Locating the pressure at which NiCu7Ag2Pt2 (Pmmm) attains a target density

For NiCu7Ag2Pt2 (Pmmm), we seek the pressure that yields a density of 12.49 g/cm³ to within 0.05 g/cm³, by means of PBEsol calculations in VASP 6.6.1. Runs are available exclusively at 0, 4, 8, 12 and 16 GPa, and no intermediate settings were examined.

At 12 GPa, the first run returns 12.71 g/cm³. The present value is too high. Because pressure raises the density, the appropriate next setting is 8 GPa, and this yields 12.49 g/cm³. As this matches 12.49 g/cm³ within the tolerance, the procedure is complete after two runs.